Screening of crystals of space group Pm by minimum direct gap

The search covers 14 crystals of space group Pm and seeks a minimum direct gap of 0.5 eV, within 0.1 eV. The minimum direct gap of each candidate is calculated separately with r2SCAN+D3(BJ) in the unnamed plane-wave code.

The following table reports the mean nearest-neighbour distance of each candidate from earlier calculations.

```
candidate      mean nearest-neighbour distance (Å)
GaIn3Se3S                                    2.521
Bi2Sb2Te3S3                                  2.778
Au2C2SN2O                                    1.447
Y3AlN4                                       2.082
Ga4Te3Se                                     2.516
TiPtSe2S2                                    2.412
Ta3VO10                                      1.836
ZrHfSn2S8                                    2.541
HfTiO6                                       1.773
Cd4Te2SeS                                    2.635
Mg2ZnCdSe4                                   2.512
Li4MgZnSiGeO8                                1.784
MgSnO2                                       2.030
As3PSe6                                      2.421
```

For crystals of space group Pm, earlier results indicate that the mean nearest-neighbour distance and the minimum direct gap mostly move in opposite directions: a larger mean nearest-neighbour distance tends to accompany a smaller value of minimum direct gap. The choice of candidates follows this.

The calculation for Au2C2SN2O, taken first, yields 2.2 eV. To bring the value down, the next candidate is MgSnO2, with a larger mean nearest-neighbour distance of 2.030 Å. Its result is 2.6 eV. With MgSnO2, the result moved away from the target. The mean nearest-neighbour distance is therefore not all that counts, and further candidates are needed. Because the result is too high, Bi2Sb2Te3S3 is calculated next. Its mean nearest-neighbour distance of 2.778 Å is larger, and it yields 0.3 eV. A straight line through the previous two results reaches the target at a mean nearest-neighbour distance of about 2.713 Å. Calculating Cd4Te2SeS, the closest remaining candidate at 2.635 Å, gives 0.6 eV. The crystal therefore meets the requirement, and no further candidate is examined.